The aim is to determine at which biaxial strain in the (0001) plane the longitudinal speed of sound of Zn2TeS (P3m1) reaches 4.49 km/s, within 0.01 km/s. This is addressed with calculations at the PBEsol level in Quantum ESPRESSO 7.5. Calculations are available only at -3, -2, -1 and 0 %.

Starting at -2 %, the calculation gives 4.44 km/s.

The value is lower than the target. To establish which way to proceed, a second calculation is performed at -3 %, which yields 4.48 km/s. The result meets the target of 4.49 km/s within the tolerance, so the search stops after two runs.